For ZnCd6S7 (I-4m2), the biaxial strain in the (110) plane is varied until the volume per atom is within 0.020 Å³ of 23.088 Å³. All runs use LDA in VASP. Runs exist for -3, -2, -1 and 0 % only. Other settings are not covered.

The first run, at 0 %, gives 23.217 Å³. Value so far: too high. Physically, stretching a crystal usually gives it more volume. The search therefore moves to -2 %, with the result 22.945 Å³. A straight line through the last two runs reaches the target at about -0.9 %. The nearest available setting is -1 %, which gives 23.088 Å³. The result matches 23.088 Å³ within the tolerance. The search ends after three runs.